This section seeks the pressure for which FeSi (P2_13) attains a mean nearest-neighbour distance of 2.2667 Å, allowing a deviation of 0.0010 Å. The mean nearest-neighbour distance is calculated with PBE using VASP 6.6.1. Runs were possible at 0, 2, 4, 6 and 8 GPa only, and the discussion below is confined to these settings.

Beginning at 0 GPa, the first run returns 2.2773 Å. At 4 GPa, the calculation gives 2.2673 Å. This setting was selected because the preceding value was too high and because pressure usually brings the atoms closer together. The result agrees with the target of 2.2667 Å to within the tolerance, so no further runs are required.